Finding the biaxial strain in the (0001) plane that gives ZnCdSeS (P3m1) a chosen mean nearest-neighbour distance

The goal is to find the biaxial strain in the (0001) plane that gives ZnCdSeS (P3m1) a mean nearest-neighbour distance of 2.440 Å, within 0.001 Å. Calculations with PET-OMat-S in UPET are used for this. The set of possible settings is -1, -0.5, 0, +0.5 and +1 %, and no others can be run.

The first calculation is at 0 %. The result is 2.444 Å. So far the result is too high. Since stretching a crystal usually moves its atoms apart, the next setting should be −0.5 %. The run with −0.5 % gives 2.440 Å. This value is close enough to 2.440 Å. No further runs are needed.